### Substitution energy across tin-doped crystals: locating a match

Here 10 tin-doped crystals are searched for a substitution energy of 0.8 eV, within 0.1 eV. PBEsol runs in VASP take them one after another.

For each candidate, earlier calculations have already given the change in volume per atom:

```
candidate	crystal structure	defect	change in volume (%)
In2Pt8As	P4/mmm	Sn-doped, cell of 44 atoms	0.08
InAgAu	half-Heusler	Sn-doped, cell of 24 atoms	0.00
MgIn2S4	I4_1/amd	Sn-doped, cell of 28 atoms	0.57
Sb	R-3m	Sn-doped, +1.5% biaxial strain in the (0001) plane, cell of 32 atoms	0.25
MgAlInO4	R3m	Sn-doped, cell of 28 atoms	4.83
AlGaIn4As2P4	C222	Sn-doped, cell of 24 atoms	1.75
YScGaN3	P3m1	Sn-doped, cell of 24 atoms	1.66
AlGa2P3	P3m1	Sn-doped, cell of 24 atoms	2.01
ThTc2Si2	I4/mmm	Sn-doped, +1.6% biaxial strain in the (001) plane, cell of 25 atoms	2.03
GaIn2Sb2As	Pmn2_1	Sn-doped, cell of 24 atoms	1.82
```

In earlier results on tin-doped crystals, changes in volume per atom and substitution energies mostly rise together: a larger change in volume per atom, a higher substitution energy. That guides the choice.

Starting with Sn-doped AlGa2P3 gives 1.7 eV. To bring the value down, the next candidate has a smaller change in volume per atom: Sn-doped YScGaN3 (1.66 %). It returns 0.8 eV. The search ends here, after two runs. This crystal is the one sought.